### Searching crystals of space group I-4m2 that contain sulfur for a target band gap

Search over 10 crystals of space group I-4m2 that contain sulfur. Target band gap: 1.56 eV within 0.10 eV. Each candidate is a separate PBEsol calculation in Quantum ESPRESSO.

The formation energy of each candidate is known from earlier calculations. The table below lists them.

| candidate | formation energy (eV/atom) |
|---|---|
| YInMoSnS8 | -0.6007 |
| KLiZnS2 | -1.1534 |
| MgHg4S5 | -0.4390 |
| Zn7Se2S5 | -0.7711 |
| Al2CuAsS2 | -0.6650 |
| Zn5Se4S | -0.6904 |
| Zn2Cd3TeS4 | -0.5999 |
| Cd5TeSe2S2 | -0.5277 |
| LiZnInS2 | -0.7212 |
| Be5SeS4 | -1.0439 |

Among crystals of space group I-4m2 that contain sulfur, a higher formation energy mostly goes with a smaller band gap. This is known from earlier results. The search uses it to pick candidates. The first candidate is Al2CuAsS2. Its band gap comes out as 0.84 eV. That is too low. Next comes a crystal with a lower formation energy: Zn7Se2S5, at -0.7711 eV/atom. It gives 1.72 eV. Linear estimate: formation energy about -0.7518 eV/atom. Closest left: LiZnInS2, at -0.7212 eV/atom. Value: 1.36 eV. End of search. The formation energy of the wanted crystal should be between -0.7711 eV/atom and -0.7212 eV/atom. That estimate rests on the results and on the search rule. No untried candidate falls in this range. The closest result came from Zn7Se2S5: 1.72 eV. Total: three runs.